# Finding the strain along [001] under uniaxial stress that gives MgGeP2 (I-42d) the wanted minimum direct gap

For MgGeP2 (I-42d), we search for the strain along [001] under uniaxial stress that gives a minimum direct gap of 1.373 eV, within 0.009 eV. Each run uses LDA in GPAW 26.7.0. We pick the answer from 0, +0.8, +1.6 and +2.4 %, because those are the only settings we can run.

Our first run uses 0 % and returns 1.258 eV.
Our first run sits at an extreme setting, and its value comes out too low. Only settings on one side remain, so we try +0.8 % next, which gives 1.314 eV.
Fitting a straight line to the last two runs puts the target near +1.64 %. We take +1.6 %, the closest setting, which yields 1.372 eV.
This lies within the tolerance, so the search stops here after three runs.